AlH3O3 (P2_12_12_1): adjusting biaxial strain in the (001) plane to reach a set density

Runs with MACE-MPA-0 in MACE search for the biaxial strain in the (001) plane that brings the density of AlH3O3 (P2_12_12_1) to 2.759 g/cm³, within 0.009 g/cm³. Runs are possible only at -2, -1, 0, +1 and +2 %.

Starting at 0 % yields 2.665 g/cm³. So far the result is too low, and stretching a crystal usually lowers its density. That points to −1 %, which gives 2.712 g/cm³.

Drawing a straight line through the last two results puts the target at about −2.0 %. The run at −2 %, the nearest setting, gives 2.760 g/cm³. Close enough to 2.759 g/cm³. The search stops after three runs.